One of 8 crystals of space group Cmcm that contain chlorine with a formation energy of -0.7616 eV/atom, within a tolerance of 0.0300 eV/atom, is sought. The candidates are calculated in turn with MACE-MPA-0+D3(BJ), using MACE. The candidates are listed below together with their mean atomic mass, which is already known.

```
candidate  mean atomic mass (u)
CuBiSCl2                     75
NaH2ClO                      15
CuBiTeCl2                    94
LiH2ClO                      12
CuH2ClO                      23
AgH2ClO                      32
KH2ClO                       19
CsLi2Cl3                     42
```

For crystals of space group Cmcm that contain chlorine, a higher mean atomic mass has mostly been found to go with a higher formation energy in earlier results, and the choice of the next candidate is guided accordingly.

The search begins with AgH2ClO, and its formation energy is found to be -0.8957 eV/atom.

A crystal with a higher mean atomic mass is needed because the last value is too low. The choice falls on CuBiSCl2 (mean atomic mass 75 u), which gives -0.7559 eV/atom.

The result lies within the tolerance of the target, so this is the crystal that was looked for, and the search is concluded after two runs.